This section searches for the shear strain between [100] and [001] at which NbW3 (P4/mmm) has a Fermi velocity of 8.18 ×10⁵ m/s, within 0.01 ×10⁵ m/s. The runs use LDA in VASP. At present, the runs are limited to 0, +1.5, +3 and +4.5 %.

The search opens with a run at 0 %, which gives 8.29 ×10⁵ m/s.

With the first run at an extreme setting and a result above the target, there is no room to go further out. The search continues with +3 % and obtains 8.22 ×10⁵ m/s.

A straight line through the last two runs reaches the target at about +4.7 %. The nearest available setting is +4.5 %, which gives 8.15 ×10⁵ m/s.

No setting meets the tolerance. The target of 8.18 ×10⁵ m/s lies between the results for +3 % and +4.5 %, which are neighbouring settings, but neither is close enough. The closer one is +4.5 %, with 8.15 ×10⁵ m/s. A straight line between the two results reaches the target at about +3.9 %.

All runs from the description above are collected here in the order of execution.

| strain (%) | mean Fermi velocity (×10⁵ m/s) |
|---|---|
| 0 | 8.29 |
| 3 | 8.22 |
| 4.5 | 8.15 |